# The biaxial strain in the (010) plane that brings Ti4Si3Ge (Pmmm) to a chosen volume per atom

At what biaxial strain in the (010) plane does the volume per atom of Ti4Si3Ge (Pmmm) reach 15.05 Å³, within 0.01 Å³? Calculations with PET-OMat-S in UPET answer the question. The calculations could be run only at -2, -1, 0, +1 and +2 %.

The search begins at +1 %, which gives 15.11 Å³.

A known effect guides the next step: stretching a crystal usually gives it more volume. The value so far is too high. So the search moves to -1 %. That run gives 14.95 Å³.

Drawing a straight line through the last two results points to about +0.3 %. The closest setting we can use is 0 %. It gives 15.05 Å³.

It lies within the tolerance of the target. No further run is needed.